Which of these 14 point defects in crystals that contain selenium has a change in volume per atom of 1.6 %, to within 0.2 %? To find out, we calculate the change in volume per atom for one candidate at a time, using CHGNet 0.3.0+D3(BJ) in the chgnet package. Before we begin, it helps to look at the distance to the site's neighbours of each candidate. The values come from earlier calculations and are shown below.

```
candidate   crystal structure                                           defect  mean distance to neighbours (Å)
MgCd2Te2Se               P3m1                       As-doped, cell of 24 atoms                             2.59
Sn2SeS3                    Cm                                         16.7% Cl                             2.78
InSe                      R3m                       Pd-doped, cell of 28 atoms                             2.51
Sb2TeSe2                  R3m                                         14.3% Bi                             2.87
Mo4Se5S3                   Cm                                            20% P                             2.43
W3MoSe8                  Pmm2                                         12.5% Br                             2.62
SnSeS                    P3m1                                            20% P                             2.44
Hf5Se8S2                 P3m1                                         12.5% Sb                             2.90
Zn2TeSe                   R3m                                           25% Bi                             2.70
Ga2In2Se3S               P3m1                                         12.5% Pb                             2.72
WSeS                    P-3m1                                            25% P                             2.45
Cd2HgSeS2                P3m1                       As-doped, cell of 36 atoms                             2.61
ZrHfSeS3                 P3m1                       Bi-doped, cell of 24 atoms                             2.91
GaInSe2                P6_3mc  25% P, −1.5% biaxial strain in the (0001) plane                             2.36
```

Let us use what is already known about point defects in crystals that contain selenium. For these crystals, earlier results show that a larger distance to the site's neighbours mostly comes with a larger change in volume per atom, and this helps us decide which candidate to try. We start with As-doped Cd2HgSeS2, whose change in volume per atom comes out as 0.5 %. Too low, so next comes Ga2In2Se3S with 12.5% Pb with a larger distance to the site's neighbours of 2.72 Å, giving 1.1 %. From a straight line through the two most recent results, we aim for a distance to the site's neighbours of about 2.81 Å. The nearest candidate left is Sn2SeS3 with 16.7% Cl, at 2.78 Å, and the calculation gives 1.7 %. We can stop here: this crystal meets the target of 1.6 %.